We determine the share of Na replaced by Li at which Na2CO3 (C2/m) attains an effective electron mass of 0.754 mₑ to within 0.020 mₑ, using PBEsol in Quantum ESPRESSO 7.5. No setting other than 0, 25, 50, 75 and 100 % can be sampled.

The search begins at 25 %, with a result of 0.677 mₑ. The value is too low. To learn which way to move, a second run at 75 % is made, giving 0.801 mₑ.

A linear estimate from the last two points places the target near 56 %. We run the closest setting, 50 %, and obtain 0.710 mₑ. Neither 50 % nor 75 %, which are neighbours in the set of available settings, reaches the target of 0.754 mₑ within the tolerance, although their results lie on opposite sides of it. 50 % gives the closest value, 0.710 mₑ. A linear estimate places the target at roughly 62 %.